The question considered here is which biaxial strain in the (100) plane brings the strain normal to the plane of YCuSe2 (P2_1/c) to 1.64 %, to within 0.30 %. It is answered by calculations in UPET with PET-OMat-S+D3(BJ). Runs were possible at -3, -1.5, +1.5 and +3 % only, and the discussion below is confined to these settings.

A first run is made at +3 %, yielding -3.28 %. At +1.5 %, the calculation gives -1.61 %. This setting was selected because the preceding value was too low and because a crystal that is stretched in a plane usually gets thinner across it.

The straight line defined by the last two results crosses the target at roughly -1.4 %. The run at -1.5 %, the nearest setting, gives 1.58 %. With this result, the target of 1.64 % is met within the tolerance, and the search concludes after three runs.